At what pressure does WSi2 (Fddd) attain a shortest interatomic distance of 2.566 Å, to within 0.002 Å? Calculations with PBE in the unnamed code are used to answer this. Within this study, a crystal can be evaluated at -2, -1, 0, 0.3, 0.7, 1.5, 3, 5, 7.5 and 10 GPa only.

At 3 GPa, the initial calculation yields 2.582 Å. The result up to this point is too high. Given that pressure usually brings the atoms closer together, the setting 10 GPa is examined next. It gives 2.559 Å. A linear estimate from the two latest runs gives approximately 7.87 GPa. The nearest available setting is 7.5 GPa, where the result is 2.567 Å. This agrees with the target of 2.566 Å within the tolerance, and the search ends after three runs.